Using VASP 6.6.1 with r2SCAN+rVV10, we search for the pressure that gives ScInN2 (R3m) a minimum direct gap of 1.88 eV, accepting any result within 0.01 eV of this value. Only the settings 0, 2.5, 5 and 10 GPa are admissible in the runs, which means that the search proceeds over these values alone.

Starting at 0 GPa, we obtain 1.66 eV. The extreme setting used in the first run produced a value that was too low, which leaves only one side of the range open. The run with 5 GPa follows and gives 1.78 eV. Drawing a straight line through the two most recent results, we estimate that the target is reached near 9.2 GPa. We therefore run at 10 GPa, the closest available setting, and obtain 1.88 eV. Since this falls inside the tolerance, the search ends, after three runs in total.